Which of 9 crystals that contain tantalum has a maximum zone-centre phonon frequency without LO shift of 393.6 cm⁻¹, within 20.0 cm⁻¹? We calculate the maximum zone-centre phonon frequency without LO shift with PET-OMAD-S in UPET, one candidate at a time. From earlier calculations we already know the volume per atom of every candidate, as the following table shows.

```
candidate   structure  volume per atom (Å³)
TaNbTe5            Pm                34.509
TiTa2Nb2C5         Cm                10.780
TaW2Si6          Fmmm                13.700
TiTaAl2Ru4       R-3m                13.988
TaNb2C3        I4/mmm                11.001
TaO             Pm-3m                12.234
ScTaIn2As2       F222                18.855
Ta2V2SiC3         R3m                11.230
Ti2TaNbRu4     P4/mmm                14.849
```

The choice is guided by earlier results for crystals that contain tantalum, in which a larger volume per atom mostly goes with a lower maximum zone-centre phonon frequency without LO shift.

Starting with ScTaIn2As2, we obtain 305.8 cm⁻¹. The result lies below the target, so we pick Ti2TaNbRu4, whose volume per atom of 14.849 Å³ is smaller. Its result is 291.8 cm⁻¹. The result for Ti2TaNbRu4 moved away from the target, against the rule of thumb, so the volume per atom is not the only factor. We continue the search. Since the result is below the target, the next candidate should have a smaller volume per atom. We choose TiTa2Nb2C5 (10.780 Å³), which gives 685.0 cm⁻¹. We next take TaW2Si6, whose volume per atom of 13.700 Å³ is closest to the linear estimate of 13.796 Å³ from the last two results. It gives 402.1 cm⁻¹. The result is within the tolerance, so this is the crystal we were looking for.